The question considered here is which of 14 crystals that contain indium reaches an estimated Vickers hardness of 5.33 GPa to within 0.30 GPa. Calculations in UPET with PET-OMAD-S address it, candidate by candidate.

Previous calculations have established the bulk modulus of each candidate. The table below presents these values.

```
candidate       structure  bulk modulus (GPa)
Ga2In2AsN3             Pm               112.9
InB3P4              I-42m               129.0
In6Sb2AsP3           P3m1                52.4
In8AsP7              Fmm2                63.4
Al4GaInAs4P2         Pmm2                68.6
In4AsP3               R3m                62.3
AlGa2In3As6          P31m                59.3
AlIn5As6               Cm                55.0
In6AsP5                Cm                63.0
GaInSb2             P-4m2                42.6
InB3P4              P-4m2               125.8
AlGaIn4P6              Cm                70.0
InAs          zinc blende                54.2
Al2In3SbAs4            Cm                54.7
```

As earlier results for crystals that contain indium show, those with a higher bulk modulus mostly have a higher estimated Vickers hardness as well, and this relationship informs the order in which candidates are examined. For InAs, the first crystal considered, the estimated Vickers hardness comes out as 3.97 GPa. Since the result falls short of the target, the next candidate is chosen with a higher bulk modulus. This is Al4GaInAs4P2, with a bulk modulus of 68.6 GPa, and its calculation yields 5.34 GPa. This crystal is therefore the one that was sought, and the search ends after two runs.